Finding the biaxial strain in the (001) plane that gives Fe (I4/mmm) a target density of states near the Fermi level

The task is to find the biaxial strain in the (001) plane at which Fe (I4/mmm) has a density of states near the Fermi level of 1.25 states/eV per atom, to within 0.01 states/eV per atom. The calculations use PBE in VASP. The available settings are -1.5, -1, -0.5 and 0 %, and no others can be used for a run.

The first run, at 0 %, gives 1.28 states/eV per atom. The first run used a setting at one end of the range, and its value came out too high. That leaves only settings on one side, so the next run uses -0.5 %, which gives 1.25 states/eV per atom. This is close enough to 1.25 states/eV per atom, so the search is complete after two runs.